Target: a net spin moment per atom of 1.437 μB for Co3Ag (Pmmm), with a tolerance of 0.003 μB. We vary the biaxial strain in the (001) plane and calculate each case with r2SCAN in VASP. Before these calculations, the structures had been relaxed with PBEsol. Any run has to use one of -3, -1.5, 0, +1.5 and +3 %. Settings in between are not available.

The first calculation is at 0 %, and it gives 1.405 μB. That is too low. One run does not tell us which way to go, so we try -1.5 % next and get 1.373 μB. A linear estimate through the last two runs points to about +1.5 %. We run the nearest setting, +1.5 %, and obtain 1.427 μB. That step went the right way but not far enough, so we go on to +3 %. It gives 1.435 μB. That is inside the tolerance. No further runs are needed.

The table below lists every run described above, in the order they were made.

```
strain (%)  net moment per atom (μB)
0                              1.405
-1.5                           1.373
1.5                            1.427
3                              1.435
```